The task is to find the share of Ti replaced by Hf at which Ti3VO8 (C222) has a volume per atom of 12.8 Å³, within 0.1 Å³. The calculations use LDA in SIESTA. Runs are possible only at 0, 33.3, 66.7 and 100 %.

The search begins at 66.7 %, which gives 12.1 Å³. The value is too low. A single run gives no direction, so the next try is at 33.3 %. The result is 11.5 Å³.

The direction was wrong, so the next run is at 100 %, on the other side. It gives 12.7 Å³. This meets the target of 12.8 Å³. The search took three runs.